We look for the biaxial strain in the (0001) plane that brings the density of Zn3CdHgS5 (R3m) to 5.287 g/cm³ (tolerance 0.010 g/cm³), calculating with PBEsol in VASP 6.6.1. Calculations can be done at -1.6, -0.8, 0, +0.8 and +1.6 % and at no other setting.

The first run, at 0 %, gives 5.178 g/cm³.

The value so far is too low. Since stretching a crystal usually lowers its density, the next setting to try is -0.8 %. It gives 5.231 g/cm³.

Going by a straight line through the last two results, the target should be near -1.65 %. At -1.6 %, the nearest setting, we get 5.285 g/cm³.

Close enough to the target of 5.287 g/cm³. The search ends after three runs.